The question here is at which shear strain ε_xy the energy above the undeformed crystal of Pd (fcc) reaches 3.4 meV/atom, within 0.3 meV/atom. I answered it with PBEsol calculations in the unnamed plane-wave code. The calculations can only be done at +0.29, +0.57, +0.86, +1.14, +1.43, +1.71 and +2 %.

I started at +1.14 %. This gives 2.1 meV/atom. So far the result is too low. Since the energy rises as the crystal is deformed further, the next setting should be +2 %. The run with +2 % gives 6.4 meV/atom.

The results at +1.14 % and +2 % are on opposite sides of the target. I therefore chose +1.71 %, which lies between them. The result is 4.7 meV/atom. The target lies between the results at +1.14 % and +1.71 %. So the next run is at +1.43 %, between them. It gives 3.2 meV/atom. This result is within the tolerance of the target. The search ends here.